How we picked a crystal by its electron affinity from films that contain arsenic

The search ran over 12 films that contain arsenic, looking for an electron affinity of 3.844 eV within 0.030 eV. Candidates were calculated one after another with PBE in VASP. From earlier calculations we already had the band gap of each candidate, listed below.

| candidate | crystal structure | film | band gap (eV) |
|---|---|---|---|
| Al3As2N(100) | I-4m2 | 9.4 Å | 0.4 |
| Al3GaInAs5(11-20) | R3m | 8.2 Å | 1.1 |
| Ga3InAs4(010) | Cm | 6.2 Å | 0.9 |
| Ga2AsP(11-20) | P3m1 | 5.9 Å | 0.9 |
| Al3AsP2(100) | I-4m2 | 5.9 Å | 0.4 |
| Ga2In3As5(100) | I-4m2 | 4.3 Å | 1.1 |
| In5AsP4(100) | I-4m2 | 8.5 Å | 1.1 |
| Al4SbAsP2(010) | Cm | 4.1 Å | 2.0 |
| In2AsP(100) | Pmn2_1 | 8.6 Å | 1.0 |
| In3AsPN(11-20) | P3m1 | 4.0 Å | 1.4 |
| Ge15As2N18(0001) | – | 8 Å, As at the surface | 0.9 |
| Al4Sb2AsP(11-20) | R3m | 8.4 Å | 0.9 |

Among films that contain arsenic, earlier results showed a larger band gap mostly going with a smaller electron affinity, and that guided which candidate we picked.

We picked Al3GaInAs5(11-20) to start with, and it came out at 4.031 eV. It was too high, so we went for a crystal with a larger band gap. That was In3AsPN(11-20), at 1.4 eV, and it came out at 3.852 eV. That matched the target of 3.844 eV, and the search ended after two runs.